The aim was to find the pressure that brings the volume per atom of CoRuSi4 (R-3m) to 13.36 Å³, within 0.02 Å³. The calculations used PBEsol in VASP. Runs can be performed at 0, 1.5, 3, 4.5 and 6 GPa, and at no other setting.

A first calculation at 0 GPa yielded 13.61 Å³. So far the result is too high. It is known that pressure lowers the volume per atom. The search therefore moves to 3 GPa. There the value is 13.40 Å³. A further step in the same direction, to 4.5 GPa, gave 13.30 Å³. The search ends without a suitable setting. The neighbouring settings 3 GPa and 4.5 GPa bracket the target of 13.36 Å³. Both results lie outside the tolerance. The nearer result is 13.40 Å³, obtained at 3 GPa. Linear interpolation places the target at about 3.6 GPa.